# Adjusting the biaxial strain in the (001) plane to obtain a chosen strain normal to the plane for W5Mo2 (Fmmm)

At which biaxial strain in the (001) plane does the strain normal to the plane of W5Mo2 (Fmmm) come to 2.56 %, within 0.20 %? This is determined here by calculations with PBE, carried out in VASP 6.6.1. Runs can be performed at -3, -1.5, +1.5 and +3 %, and at no settings in between.

We start at +3 %, where the calculation yields −2.48 %. At this point the result is too low. It is known that a crystal that is stretched in a plane usually gets thinner across it. This points the search toward +1.5 %, where the value is −1.23 %. According to a straight line through the previous two runs, the target lies at about −3.0 %. At −3 %, the setting closest to this, the calculation gives 2.46 %. The value of 2.46 % at −3 % satisfies the target of 2.56 %, and the search is complete after three runs.